Matching a target density within crystals of two elements

We screened 12 crystals of two elements for a density of 5.45 g/cm³, within 0.40 g/cm³, by calculating one candidate at a time with PBE in the unnamed code.

Each candidate is listed below together with its known mean atomic mass.

```
candidate           mean atomic mass (u)
ScH2 (P6/mmm)                       15.7
ScTa3 (P4/mmm)                     147.0
WSi2 (P6/mmm)                       80.0
PtSe2 (P4/mmm)                     117.7
K3Os (Cu3Au type)                   76.9
Pd3C (Cu3Au type)                   82.8
CoRe2 (R-3m)                       143.8
PdGe3 (P-62m)                       81.1
Sr3Re (Cu3Au type)                 112.3
Si3Sn2 (P6_3/mmc)                   64.3
Be2Cd (P6/mmm)                      43.5
Sb4O (I4/mmm)                      100.6
```

The selection relied on a trend observed earlier for crystals of two elements: where the mean atomic mass was higher, the density was mostly higher as well.

For ScH2, calculated first, the density came out as 2.15 g/cm³. To raise the result, we selected Be2Cd, whose mean atomic mass of 43.5 u was higher, and obtained 5.47 g/cm³. This value fell within the tolerance, so the crystal was accepted and the search was concluded.